## Which strain along [100] under uniaxial stress gives PdPt3Si4 (Pm) the right transverse strain

So, for PdPt3Si4 (Pm): which strain along [100] under uniaxial stress brings its transverse strain to 0.313 %, to within 0.060 %? We'll work it out with PBE, using VASP 6.6.1. Keep in mind that the choices are -2, -1, +1 and +2 %. We can't do a run at any other setting.

We start at +1 % and get -0.304 %.

The value so far is too low, and we know that a crystal that is stretched in one direction usually shrinks across it. That points us to -2 %, which gives 0.633 %.

A linear estimate based on the last two runs says about -1.0 %. The nearest setting we have is -1 %, giving 0.313 %.

This result meets the target within the tolerance, and with three runs made, we're finished.